Aim of these runs: find the pressure at which the lattice parameter a of GeSn3C2 (P3m1) comes to 3.56 Å within 0.01 Å. Method: r2SCAN+rVV10, program: the unnamed code. I can only run the calculations at 0, 2, 4 and 6 GPa.

The first setting I try is 0 GPa. Result: 3.59 Å.

The value so far is too high. Since pressure usually shortens the lattice parameters, I moved to 2 GPa, which gives 3.56 Å.

That is inside the tolerance, and I need no further runs.